## Target band gap of SiO2 (P3_121) and the corresponding thickness of a film with (0001) faces

Calculations with PBEsol in VASP were used to find the thickness of a film with (0001) faces at which SiO2 (P3_121) attains a band gap of 3.47 eV, within 0.01 eV. Runs are restricted to the settings 5.5, 7.3, 9.1 and 10.9 Å.

The search was begun at 9.1 Å, where 3.67 eV was obtained. As the value was too high and the direction of change was not yet known, a second run was made at 7.3 Å. It gave 3.58 eV. The change was in the correct direction but insufficient. A run at 5.5 Å, further along, gave 3.48 eV. With this, the target was reached to within the tolerance after three runs in total.